### Searching crystals with the wurtzite structure for a wanted minimum direct gap

Here we search among crystals. There are 9 crystals with the wurtzite structure to choose from. We want a minimum direct gap of 2.919 eV (within 0.100 eV). Each calculation uses VASP 6.6.1 with revTPSS and covers one candidate. Before these calculations, each structure was relaxed with PBEsol.

The table below lists the mean atomic mass of each candidate. These values are already known.

```
candidate  mean atomic mass (u)
GeC                       42.32
AgI                      117.39
InP                       72.90
SnC                       65.36
AlAs                      50.95
BeO                       12.51
CdS                       72.23
SiSn                      73.40
AlN                       20.49
```

For crystals with the wurtzite structure, past results show a trend. When the mean atomic mass is higher, the minimum direct gap is mostly smaller. We let this guide the search.

Candidate one is SnC, with a result of 0.859 eV. To bring the value up, the next candidate has a lower mean atomic mass: GeC (42.32 u). The result is 2.861 eV. This crystal is the one we were looking for.